Calculations with PBEsol in VASP are used to find the biaxial strain in the (001) plane at which LaInPt4 (F-43m) has a density of 15.36 g/cm³, within 0.01 g/cm³. The set of permitted settings is limited to -1, -0.5, 0, +0.5 and +1 %.

The search starts at 0 %, where the result is 15.43 g/cm³. The result is too high, and because stretching a crystal usually lowers its density, the search moves to +0.5 %. This run gives 15.37 g/cm³. This is within the tolerance of the target, and the search ends after two runs.